Among 16 crystals that contain aluminium, the search looks for a formation energy of 0.4353 eV/atom, within 0.0600 eV/atom. Each candidate is calculated in turn with PET-OMat-S in UPET. Candidates and their mean nearest-neighbour distance, known from earlier calculations:

```
candidate	mean nearest-neighbour distance (Å)
YSc3AlN5 (Cm)	2.18
AlGa2P3 (P3m1)	2.38
AlGa3Sb3N (Pmm2)	2.44
Al2Si (P6_222)	2.75
AlP (P4_2/mnm)	2.37
Al2Pb (antifluorite)	3.00
Al2InAs2P (P3m1)	2.48
Al2GaP2N (P3m1)	2.15
Zr3AlN (Pm-3m)	2.41
Al2Ga (I4/mmm)	2.86
AlIn4N5 (C2/m)	2.23
Al5GaN6 (P31m)	1.91
Al2CuAsSe2 (I-4m2)	2.44
Nb2AlN (P6_3/mmc)	2.37
Al2CoIr (I4/mmm)	2.55
Al2Mo (P4/mmm)	2.67
```

Among crystals that contain aluminium, a larger mean nearest-neighbour distance has mostly gone with a higher formation energy in earlier results, and the choice follows this.

The first candidate is Al5GaN6. Its formation energy comes out at −1.3077 eV/atom.

To bring the value up, Al2Si follows, whose mean nearest-neighbour distance of 2.75 Å is larger. Result: 0.1627 eV/atom.

The last two results, on a straight line, call for a mean nearest-neighbour distance near 2.91 Å. Al2Ga comes closest with 2.86 Å and gives 0.0274 eV/atom.

For Al2Ga, the result moved away from the target. Mean nearest-neighbour distance does not tell the whole story, so the search continues. To bring the value up, Al2Pb follows, whose mean nearest-neighbour distance of 3.00 Å is larger. Result: 0.4587 eV/atom.

This is the crystal that was sought, and the search ends.